The aim was to find which of 12 crystals of three elements had an effective electron mass of 0.428 mₑ, within 0.020 mₑ. The effective electron mass was calculated for one candidate at a time with optB86b-vdW in VASP. Before these calculations, all structures were relaxed with PBEsol.

For each candidate, the band gap from earlier calculations is given here.

```
candidate,structure,band gap (eV)
BaTiO3,cubic perovskite,1.75
Mg5Sn2O7,C2/m,1.10
Ge3Sn3N8,P-6,0.76
BeWO4,F-43m,4.67
Mg2SnS3,Immm,0.96
ScInO3,C2/m,2.97
Lu3InN4,I4/mmm,0.68
InAlN2,R3m,0.89
Mg2GeO4,P-3m1,3.53
ScInO3,R32,2.98
K4PCl,P-6m2,0.32
Tl3Br2Cl,P-6m2,1.82
```

Among crystals of three elements, a larger band gap mostly went with a larger effective electron mass in earlier results, and the search made use of this.

The first candidate was Lu3InN4, with an effective electron mass of 0.228 mₑ.

The result was below the target, and the next candidate was chosen with a larger band gap. This was Mg5Sn2O7 (1.10 eV), which gave 0.399 mₑ.

This was too low, so a crystal with a larger band gap came next: Tl3Br2Cl, with a band gap of 1.82 eV. It gave 0.251 mₑ.

The result for Tl3Br2Cl moved away from the target, against the rule of thumb, so the band gap was not all that mattered. The search continued. To raise the value, a larger band gap was needed. ScInO3 (C2/m), with a band gap of 2.97 eV, came next and gave 0.426 mₑ.

This was the crystal that had been looked for, and the search ended after four runs.